The aim is to find the strain along [110] under uniaxial stress at which the density of Cr4AlCuSe8 (F-43m) reaches 5.35 g/cm³, to within 0.01 g/cm³. The density is calculated with PET-OMat-S in UPET. Calculations are available only at the following settings: -2, -1, 0, +1 and +2 %.

At 0 %, the first run yields 5.30 g/cm³. As the result to date is too low, and because stretching a crystal usually lowers its density, the search moves to -2 %. This gives 5.35 g/cm³. The result agrees with the target of 5.35 g/cm³ within the tolerance, so the search stops here.